## Al4GaP5 (Cm): biaxial strain in the (001) plane required for a given strain normal to the plane

The question was at which biaxial strain in the (001) plane the strain normal to the plane of Al4GaP5 (Cm) would be 0.743 %, with a tolerance of 0.200 %. It was answered by runs with GFN1-xTB in tblite 0.8.0. The available settings were limited to -2, -1, +1 and +2 %, and no runs were made at other values.

The run at +2 % came first and gave −1.609 %. −1 % was tried next and gave 0.837 %. It had been chosen because the value was too low and because a crystal that is stretched in a plane usually gets thinner across it. With this value inside the tolerance, the search was complete after two runs. By interpolation between the runs, a result of exactly 0.743 % would correspond to about −0.88 %.